Finding the biaxial strain in the (0001) plane that gives AlInO3 (R3c) a chosen maximum zone-centre phonon frequency without LO shift

For AlInO3 (R3c), I searched for the biaxial strain in the (0001) plane that gives a maximum zone-centre phonon frequency without LO shift of 656 cm⁻¹ within 2 cm⁻¹, using calculations with PBEsol in VASP. Only 0, +0.75, +1.5 and +2.25 % could be used as settings in my runs.

I began with a run at +2.25 %, which gave 645 cm⁻¹. I began with the extreme setting, but the value it gave was too low. All remaining settings lay on one side of it. With +1.5 % I obtained 655 cm⁻¹. Since this lies within the tolerance, I took it as the final result and stopped.